### Finding the biaxial strain in the (100) plane that gives AlGaO3 (Cm) a desired strain normal to the plane

For AlGaO3 (Cm), we searched for the biaxial strain in the (100) plane that brings the strain normal to the plane to 1.20 %, allowing a deviation of 0.20 %, using PBE as implemented in VASP. Runs are available at -2, -1, +1 and +2 % and at no other settings.

The first run, at +1 %, gives −1.11 %. The value so far is too low. Since a crystal that is stretched in a plane usually gets thinner across it, the next run moved to −2 %, which gave 2.29 %. The linear estimate based on the last two runs is about −1.0 %. Running at −1 %, the nearest setting on offer, gives 1.14 %. The result falls within the tolerance, so this setting is the one we keep.